Determination of the strain along [001] under uniaxial stress that gives Pb2SeS (P4/mmm) a prescribed density

For Pb2SeS (P4/mmm), the strain along [001] under uniaxial stress is sought at which the density equals 7.924 g/cm³, within 0.010 g/cm³. Calculations with PBEsol, carried out in VASP 6.6.1, provide the answer. Only the settings -2, -1, 0, +1 and +2 % are accessible to calculation.

Starting at +1 %, one obtains 7.985 g/cm³.

The next run uses +2 % and gives 7.921 g/cm³. This setting was chosen because the value so far was too high, and stretching a crystal usually lowers its density.

The deviation from the target is within the tolerance, and the search ends here.